Choosing a crystal with a set ionisation energy from a group of films that contain aluminium

This search looked for a crystal among 14 films that contain aluminium with an ionisation energy of 6.2 eV, within 0.1 eV. The ionisation energy was computed one candidate at a time, with HSE06+D3(BJ) in VASP. Before these calculations, all structures had been relaxed with PBEsol. Before the search, the band gap of each candidate was collected from earlier calculations:

| candidate | crystal structure | film | band gap (eV) |
|---|---|---|---|
| AlB2Sb2As(11-20) | P3m1 | 7.6 Å | 1.1 |
| Na3AlP2(001) | Ibam | 4.5 Å | 1.3 |
| AlH3(010) | Pnnm | 3.7 Å | 4.4 |
| Al2Ga3Sb5(100) | Imm2 | 8.7 Å | 1.2 |
| AlTlAsP(11-20) | P3m1 | 8.2 Å | 1.5 |
| AlGaSbP(11-20) | P3m1 | 8.2 Å | 1.8 |
| AlB3As2P2(010) | Cm | 3.4 Å | 2.1 |
| AlSb(110) | zinc blende | 10.9 Å | 1.1 |
| Al4C3(11-20) | R-3m | 8.3 Å | 1.7 |
| Al5As4P(100) | Imm2 | 4.0 Å | 2.7 |
| Ga3AlAs4(11-20) | P3m1 | 8.0 Å | 2.1 |
| AlGa3As2P2(11-20) | R3m | 9.8 Å | 1.5 |
| AlGa2InSb4(11-20) | P3m1 | 11.0 Å | 1.4 |
| Al5Sb2P3(100) | I-4m2 | 8.1 Å | 1.3 |

Since earlier results for films that contain aluminium mostly paired a larger band gap with a higher ionisation energy, this was used to decide which candidate to try.

The first candidate was AlGa3As2P2(11-20), with a calculated ionisation energy of 5.7 eV. The value was too low. The next candidate therefore had a larger band gap: Ga3AlAs4(11-20), with 2.1 eV, which gave 5.7 eV. Because the result was too low, the search turned to a larger band gap. Al5As4P(100), with a band gap of 2.7 eV, gave 6.2 eV. This crystal was therefore the one sought, found after three runs.